Which of 11 crystals of three elements has a band gap of 3.397 eV, within 0.200 eV? The band gap was calculated for one candidate at a time with BLYP in Quantum ESPRESSO. The geometries were taken from an earlier relaxation performed with HSE06. The known mean atomic masses of the candidates are as follows.

| candidate | mean atomic mass (u) |
|---|---|
| LaBiO4 (C2/c) | 69 |
| Na2CO3 (P6_3/mmc) | 18 |
| Sr3SiO (Pnma) | 61 |
| LiInSe2 (R-3m) | 70 |
| CaPb2O5 (C2/c) | 67 |
| Li2CO3 (P6_3/mmc) | 12 |
| Co2As2O7 (C2/m) | 35 |
| LiInS2 (R-3m) | 46 |
| LiInO2 (R-3m) | 38 |
| Ge2TeSe (R3m) | 88 |
| CaSi2O5 (C2/c) | 22 |

In earlier results for crystals of three elements, crystals with a higher mean atomic mass have mostly shown a smaller band gap. This observation is used to choose among the candidates.

The first candidate is LiInSe2, whose band gap comes out as 0.889 eV. As the result falls short of the target, the search moves to a lower mean atomic mass. The next candidate, Co2As2O7 (35 u), yields 0.000 eV. The result for Co2As2O7 does not follow the expected trend and moves away from the target. The mean atomic mass is therefore only a partial guide, and further candidates are considered. To raise the result, a candidate with a lower mean atomic mass is needed. Li2CO3, at 12 u, gives 4.163 eV. Linear estimate from the last two points: target at a mean atomic mass of about 16 u. Closest remaining candidate: Na2CO3, at 18 u. Result: 3.280 eV. The result falls within the tolerance, so this crystal is the one that was looked for, and the search ends after four runs.